# Screening of crystals that contain mercury for a given minimum direct gap

Among 15 crystals that contain mercury, we seek one with a minimum direct gap of 0.937 eV within 0.090 eV. The calculations use r2SCAN as implemented in VASP 6.6.1, one candidate at a time. The crystal structures were relaxed beforehand with PBEsol.

The mean atomic mass is already known for every candidate, as listed below.

| candidate | structure | mean atomic mass (u) |
|---|---|---|
| Cd3HgSe4 | Pm | 106.7 |
| Zr2CdHgS6 | R32 | 68.8 |
| HgGeSe2 | Pmn2_1 | 107.8 |
| ZnCdHgSe3 | P3m1 | 102.5 |
| CdHg2S3 | Cm | 101.6 |
| Zn2HgSe2S | I-4m2 | 86.9 |
| Zn3HgS4 | P3m1 | 65.6 |
| ZnHgS2 | P-6m2 | 82.5 |
| Mg2ZnHgTe4 | Cm | 103.1 |
| HgZnTe2 | P3m1 | 130.3 |
| HgSO4 | F-43m | 49.4 |
| CaHgF4 | Cmmm | 52.8 |
| Cd2Hg2Te2SeS | Pmm2 | 124.0 |
| MgZnHg3Te5 | Imm2 | 132.9 |
| Be3Hg2Se3S2 | R3m | 72.9 |

Earlier results for crystals that contain mercury show that a higher mean atomic mass mostly goes with a smaller minimum direct gap. This trend guides the choice of candidates.

The search begins with HgSO4. Its minimum direct gap is 2.523 eV.

The value lies above the target, so we move to a higher mean atomic mass. CdHg2S3 has 101.6 u and gives 0.329 eV.

A straight line through the last two results puts the target at a mean atomic mass of about 87.1 u. Among the remaining candidates, Zn2HgSe2S comes nearest, at 86.9 u. It gives 0.904 eV.

With this result inside the tolerance, the search identifies this crystal and stops.